Using MACE-MPA-0 in MACE 0.3.16, we calculate the volume per atom of 10 crystals that contain barium one by one until a value of 12.9 Å³, within 0.8 Å³, is found.

The table below lists the known mean atomic mass of every candidate.

```json
[
  {"candidate": "Ba2CaAs2 (Cmc2_1)", "mean atomic mass (u)": 92.92},
  {"candidate": "BaHfTi2O6 (R32)", "mean atomic mass (u)": 50.75},
  {"candidate": "Ba2SiGe (Amm2)", "mean atomic mass (u)": 93.84},
  {"candidate": "BaMg2Sb2 (I4/mmm)", "mean atomic mass (u)": 85.89},
  {"candidate": "BaAu4As2 (R-3m)", "mean atomic mass (u)": 153.58},
  {"candidate": "Ba2TaBiO6 (Amm2)", "mean atomic mass (u)": 76.06},
  {"candidate": "Ba3In2S3O3 (Imm2)", "mean atomic mass (u)": 71.44},
  {"candidate": "BaSrNi2S6 (P-6m2)", "mean atomic mass (u)": 53.47},
  {"candidate": "CsBaI2Cl (P4/mmm)", "mean atomic mass (u)": 111.90},
  {"candidate": "BaPd2SbP (P4mm)", "mean atomic mass (u)": 100.58}
]
```

Among crystals that contain barium, a higher mean atomic mass has mostly gone together with a larger volume per atom in earlier results, and the choice of candidates is guided by this.

We start with Ba2TaBiO6, which gives 17.3 Å³. Since the result is too high, the next candidate should have a lower mean atomic mass. We choose Ba3In2S3O3, with 71.44 u, and obtain 24.2 Å³. The result for Ba3In2S3O3 moved away from the target, against the rule of thumb, so the mean atomic mass is not all that counts. The search continues. Since the result is too high, the next candidate should have a lower mean atomic mass. We choose BaHfTi2O6, with 50.75 u, and obtain 12.4 Å³. With this result, the crystal sought has been found, after three runs in total.